There are 13 crystals that contain arsenic to choose from, and the target is a minimum direct gap of 0.5 eV, within 0.1 eV. Each candidate gets its own PW91 calculation in FLEUR MaX-R8.1. The structures themselves come from an earlier relaxation with PBEsol.

Known values of mean atomic mass for all candidates are collected below.

```
candidate	mean atomic mass (u)
Li4AsH (I4_1/a)	17.3
Al2InAsP2 (P3m1)	50.9
GaAs (zinc blende)	72.3
NaZnAs (P4/nmm)	54.4
GaInAsP (Pmm2)	72.6
AlBSbAs (R3m)	58.6
Al2GaAs3 (P3m1)	58.1
SrMg2As2 (P-3m1)	57.2
GaAlAs2 (P3m1)	61.6
AlGaSbAs (P3m1)	73.3
AlGa3As2P2 (Cm)	56.0
Mg3AsP (Pmm2)	35.8
HgAs2O6 (P-31m)	49.6
```

Earlier results for crystals that contain arsenic show that those with a higher mean atomic mass mostly have a smaller minimum direct gap, which helps guide the choice.

A calculation for HgAs2O6 opens the search and yields 1.5 eV. Too high, then. Next is AlGaSbAs, whose mean atomic mass of 73.3 u is higher, and it yields 0.3 eV. Joining the last two results with a straight line points to a mean atomic mass of roughly 69.3 u. That makes GaAs, with 72.3 u, the next choice. It returns 0.4 eV. That matches the target of 0.5 eV, so this crystal is the one sought.